The question was at which share of Si replaced by Ge the volume per atom of PtSi2 (fluorite) reached 16.7 Å³, within 0.1 Å³. We answered it with rMS-RPBEl calculations in VASP. The available settings were 0, 37.5, 62.5, 75 and 100 %. No others could be used.

A first run at 100 % came out at 18.1 Å³. The first run sat at the edge of the available settings, and its value came out too high. That left one side to search. 62.5 % came next and gave 17.4 Å³. Fitting a straight line to the last two points gave about 25 %. At 37.5 %, the nearest available setting, the value was 16.7 Å³. That met the tolerance. The search was over after three runs.

The table below lists all runs in the order they were made.

| share replaced (%) | volume per atom (Å³) |
|---|---|
| 100 | 18.1 |
| 62.5 | 17.4 |
| 37.5 | 16.7 |